To find the strain along [11-20] under uniaxial stress at which In2O3 (R-3c) had a volume per atom of 13.31 Å³, within 0.01 Å³, a series of PET-OMat-S calculations was run in UPET 0.3.1. The calculations were restricted to the settings 0, +0.75, +1.5 and +2.25 %, and no other values were accessible.

At 0 %, the first run gave 13.28 Å³. The result up to this point had been too low. As stretching a crystal usually gives it more volume, +1.5 % lay on the side that should correct this, and it gave 13.34 Å³.

A linear estimate from the last two runs put the target at about +0.75 %, so the next run was made at the nearest available setting, +0.75 %. It gave 13.31 Å³. That value was close enough to 13.31 Å³, and no further runs were made. In total the search took three runs.